# A crystal with the wanted net spin moment per atom among films that contain manganese

Question: which of 12 films that contain manganese reaches a net spin moment per atom of 2.77 μB, to within 0.08 μB? Candidates are run one after another with r2SCAN in the unnamed code. The crystal structures were relaxed with PBEsol before these calculations. Earlier calculations give the density of states near the Fermi level of each candidate, listed below.

\begin{tabular}{lrrr}
\hline
candidate & crystal structure & film & DOS within 0.2 eV of the Fermi level (states/eV per atom) \\
\hline
MnFeNiPt(110) & P4mm & 5.7 Å & 0.615 \\
MnCo2Ni2CuPt2(110) & – & 8 Å, Cu at the surface & 0.723 \\
Mn2P(10-10) & P-62m & 20.8 Å & 0.661 \\
MnFePdSi(110) & F-43m & 8.2 Å & 0.556 \\
MnGaNi2(100) & I4/mmm & 7.5 Å & 0.562 \\
Mn3Sn(0001) & – & 8 Å, Mn at the surface & 0.916 \\
MnFeSeS(11-20) & R3m & 5.2 Å & 0.290 \\
MnFe2Co(110) & P4/mmm & 3.9 Å & 0.911 \\
Th5Mn4Pd6Si10(100) & – & 10 Å, Mn at the surface & 0.541 \\
Na2MnN2(11-20) & P-3m1 & 8.9 Å & 0.279 \\
MnFe2Co2(010) & Imm2 & 6.9 Å & 0.802 \\
MnBe3(111) & Cu3Au type & 11.2 Å & 0.379 \\
\hline
\end{tabular}

In earlier results for films that contain manganese, the ones with a higher density of states near the Fermi level have mostly had a larger net spin moment per atom too. We use this to pick the next candidate.

First up is MnFeSeS(11-20). Its net spin moment per atom comes out at 1.58 μB.

That is too low, so next comes a crystal with a higher density of states near the Fermi level: MnFeNiPt(110), at 0.615 states/eV per atom. It gives 2.07 μB.

Too low. We move to a higher density of states near the Fermi level and try MnFe2Co2(010) (0.802 states/eV per atom), which gives 2.54 μB.

Going by a linear estimate through the last two results, the target needs a density of states near the Fermi level of about 0.894 states/eV per atom. Next is MnFe2Co(110), closest at 0.911 states/eV per atom, which gives 2.81 μB.

That matches the target of 2.77 μB, so the search ends here.